Which of 9 crystals of space group R3m has a mean nearest-neighbour distance of 2.3915 Å, within 0.0300 Å? Candidates are calculated one after another with MACE-MPA-0, run in MACE.

Listed below is the mean atomic mass of each candidate, known beforehand.

```
candidate	mean atomic mass (u)
GeSn9	114.1
AlGa3Sb4	90.4
Ga3In4As5P2	78.9
SiSnC3	36.6
AlGaCO	31.2
InCuO2	52.6
InBP2	46.9
Zn2SeS	60.4
Si3GeSn	55.1
```

Among crystals of space group R3m, a higher mean atomic mass has mostly gone with a larger mean nearest-neighbour distance in earlier results. The choice is guided by this.

For InBP2, taken first, the mean nearest-neighbour distance is 2.1345 Å. The result is too low, so a crystal with a higher mean atomic mass is taken next: Ga3In4As5P2, with 78.9 u. It gives 2.5431 Å. A linear estimate from the last two results places the target near a mean atomic mass of 67.0 u. The closest remaining candidate, Zn2SeS at 60.4 u, gives 2.3914 Å. This crystal matches the target, so the search is stopped. Total: three runs.